Target: phonon-limited resistivity at 300 K of Lu (hcp) equal to 37.2 μΩ cm ± 0.1 μΩ cm, varying the biaxial strain in the (0001) plane. Method: PBEsol, run in the unnamed plane-wave code. The set of permitted settings is restricted to 0, +1, +2 and +3 %.

A first calculation at 0 % returns 38.6 μΩ cm. An extreme setting was used first and gave a value above the target. The search is thus confined to the settings on the opposite side, of which +2 % is taken next. It yields 36.6 μΩ cm. A straight line through the last two runs reaches the target at about +1.4 %. The nearest available setting is +1 %, which gives 37.2 μΩ cm. The deviation from 37.2 μΩ cm is within the tolerance. The search is complete after three runs.